# Searching crystals of four elements for a target minimum direct gap

Which of 11 crystals of four elements had a minimum direct gap of 1.90 eV, within 0.10 eV? To find out, we calculated the minimum direct gap of one candidate at a time, using PBEsol in Quantum ESPRESSO 7.5. The table below lists the mean atomic mass of each candidate, which was already known before the search.

| candidate | mean atomic mass (u) |
|---|---|
| KHf2SbO6 (I-42m) | 61.4 |
| Cs2PNO6 (Pm) | 40.7 |
| KHf2AlO6 (Amm2) | 51.9 |
| LiScHf2O6 (Pmm2) | 50.5 |
| Cs2Ge2Br3Cl3 (Cm) | 75.7 |
| Li2TiGeO5 (P4/nmm) | 23.8 |
| AlGa6InN8 (Cm) | 42.0 |
| ScAlIn2N4 (Pm) | 44.7 |
| CdPb2SeS2 (P-3m1) | 111.7 |
| Ba2Bi2Se3O2 (C2/m) | 106.8 |
| ScAl2InN4 (R3m) | 33.7 |

We used a trend seen in earlier results for crystals of four elements: those with a higher mean atomic mass mostly had a smaller minimum direct gap. This guided which candidate we picked.

As the first candidate we took Cs2PNO6. The result was 3.08 eV.

The result was above the target. We therefore picked Cs2Ge2Br3Cl3, with a higher mean atomic mass of 75.7 u, and got 0.75 eV.

Using a linear estimate from the last two results, we expected the target at a mean atomic mass of about 58.4 u. Among the remaining candidates, KHf2SbO6 was nearest, at 61.4 u. It gave 1.88 eV.

Its result fell within the tolerance of the target, and we ended the search after three runs.